Here the target is an in-plane stress of 1.4 GPa for LiF (rock salt), within 0.2 GPa, and the quantity we vary is the biaxial strain in the (001) plane. Calculations are done with PBEsol in Quantum ESPRESSO 7.5. Keep in mind that calculations are available only at -1.6, -0.8, +0.8 and +1.6 %, so the answer has to be one of these settings.

A first run at +1.6 % gives 2.0 GPa.

So far the result is too high. Recall that more stretching needs more tensile stress. Following that, we try +0.8 % next and obtain 1.1 GPa.

Between +0.8 % and +1.6 % there is no further setting to try, and neither of them is within the tolerance of the target, which lies between their results. The best we can report is +0.8 %, giving 1.1 GPa. If we draw a straight line between the two results, it crosses 1.4 GPa near +1.07 %.